The aim was a strain normal to the plane of -0.7 % for LaP (rock salt), within 0.1 %, by adjusting the biaxial strain in the (001) plane. All runs were PBEsol calculations in GPAW. We can run at -2.4, -1.2, +1.2 and +2.4 %, but not at anything in between or beyond those.

I started at +1.2 %, which gave -0.4 %. So far the value had come out too high. As a crystal that is stretched in a plane usually gets thinner across it, the sensible next step was +2.4 %, and that run gave -0.7 %. That falls within the tolerance, so no further runs were needed.